The question is at which biaxial strain in the (001) plane the volume per atom of Zr2HfTi2N5 (C2/m) reaches 10.968 Å³. A tolerance of 0.020 Å³ is allowed. Calculations with PBE in VASP 6.6.1 answer it. Only the following settings can be computed: -1, 0, +1 and +2 %.

The search begins at 0 %. This gives 11.130 Å³. The value so far is too high. We know that stretching a crystal usually gives it more volume. The next setting is therefore -1 %. It gives 10.981 Å³. This is within the tolerance. The search ends.